Our task is to find a crystal. It should have a density of 6.811 g/cm³, within 0.200 g/cm³. The candidates are 10 crystals of space group P6_3/mmc, and we calculate them one by one with PET-OMat-S in UPET. Each candidate has a known mean atomic mass. The following table lists them.

```json
[
  {"candidate": "K3Sb", "mean atomic mass (u)": 60},
  {"candidate": "PdSb", "mean atomic mass (u)": 114},
  {"candidate": "Ta2GaC", "mean atomic mass (u)": 111},
  {"candidate": "InAgO2", "mean atomic mass (u)": 64},
  {"candidate": "VC", "mean atomic mass (u)": 31},
  {"candidate": "CaTaTe3", "mean atomic mass (u)": 121},
  {"candidate": "Na3Sb", "mean atomic mass (u)": 48},
  {"candidate": "NaNbSe2", "mean atomic mass (u)": 68},
  {"candidate": "Rb3Sb", "mean atomic mass (u)": 95},
  {"candidate": "Ti3Sn", "mean atomic mass (u)": 66}
]
```

Earlier work on crystals of space group P6_3/mmc gives us a hint. If the mean atomic mass is higher, the density is mostly higher as well. We follow this hint when choosing.

Let us begin with K3Sb. Its density is 2.244 g/cm³. This falls short of the target. Next we look for a higher mean atomic mass. We take Ta2GaC, whose mean atomic mass is 111 u. It yields 12.739 g/cm³. This result is too high. So we pick a crystal with a lower mean atomic mass. We choose InAgO2, whose mean atomic mass is 64 u. It gives 6.874 g/cm³. This is the crystal we were looking for. The search stops here.